At which biaxial strain in the (001) plane does the volume per atom of FeCoB2 (I-4m2) come to 7.724 Å³, within 0.010 Å³? This is answered with PBE in VASP 6.6.1. The calculations cover only the settings -2.25, -1.5, -0.75 and 0 %.

At −0.75 %, the first run gives 7.868 Å³. So far the value is too high. It is known that stretching a crystal usually gives it more volume. The search therefore moves to −1.5 %, which gives 7.795 Å³.

By a linear estimate from the last two runs, the target lies at about −2.23 %. The next run is at −2.25 %, the closest setting. It gives 7.725 Å³. This lies close enough to the target of 7.724 Å³. The search stops after three runs.